# Finding the strain along [001] under uniaxial stress that gives GaInSbN (Pmc2_1) the wanted density

Here the target is a density of 6.404 g/cm³ for GaInSbN (Pmc2_1), within 0.005 g/cm³, and the quantity we vary is the strain along [001] under uniaxial stress. Calculations are done with LDA in SIESTA. Keep in mind that calculations are available only at -2, -1, 0, +1 and +2 %, so the answer has to be one of these settings.

Starting at 0 %, we find 6.428 g/cm³. So far the result is too high. Recall that stretching a crystal usually lowers its density. Following that, we try +1 % next and obtain 6.403 g/cm³. That is close enough to the target of 6.404 g/cm³, and the search ends after two runs.